## Share of Hf replaced by Ti and the lattice parameter c of HfSe2 (Pca2_1): locating a target value

The task is to find the share of Hf replaced by Ti at which HfSe2 (Pca2_1) has a lattice parameter c of 6.334 Å. A deviation of 0.010 Å is allowed. Each run is a calculation with r2SCAN, done in VASP. The allowed settings are 0, 25, 50, 75 and 100 %. We cannot run a calculation at any other setting.

We start at 0 %. The result is 6.454 Å. The first run used a setting at one end of the range, and its value is too high. Only settings on one side remain. The next run uses 50 %. It gives 6.336 Å. The target of 6.334 Å is reached within the tolerance. The search ends after two runs.